Which of 10 films with (11-20) faces that contain chlorine had an electron affinity of 2.66 eV, within 0.08 eV? To find out, we calculated the electron affinity of one candidate at a time, using PBEsol in VASP.

We began by looking up the band gap of each candidate, which earlier calculations had already provided. These values are collected here.

```
candidate,crystal structure,film,band gap (eV)
Ba2TlPCl2(11-20),P-6m2,6.7 Å,0.2
LiInAsCl(11-20),R3m,4.2 Å,2.1
Li2HCl(11-20),R-3m,5.0 Å,3.3
NaAgBrCl(11-20),R3m,6.1 Å,2.5
K2BrCl(11-20),R-3m,4.5 Å,4.3
PbHCl(11-20),P6_3/mmc,7.8 Å,0.9
CsClO3(11-20),R3m,6.3 Å,5.4
Tl2BrCl(11-20),R-3m,9.1 Å,2.8
LiAg2BrCl2(11-20),P3m1,3.8 Å,2.6
NaLiCl2(11-20),R-3m,7.5 Å,4.8
```

Our choice was guided by earlier results for films with (11-20) faces that contain chlorine. In those, a larger band gap had mostly come with a smaller electron affinity. We began with Li2HCl(11-20) and obtained an electron affinity of 1.75 eV. We were below the target. Following the rule of thumb, we tried PbHCl(11-20), whose band gap of 0.9 eV is smaller. The result was 3.53 eV. Using a linear estimate from the last two results, we expected the target at a band gap of about 2.1 eV. Among the remaining candidates, LiInAsCl(11-20) was nearest, at 2.1 eV. It gave 3.25 eV. The result was above the target. We therefore picked LiAg2BrCl2(11-20), with a larger band gap of 2.6 eV, and got 3.65 eV. The result for LiAg2BrCl2(11-20) moved away from the target, against the rule of thumb. So the band gap was not all that mattered. We continued the search. We were above the target. Following the rule of thumb, we tried Tl2BrCl(11-20), whose band gap of 2.8 eV is larger. The result was 2.65 eV. Its result fell within the tolerance of the target, and we ended the search after five runs.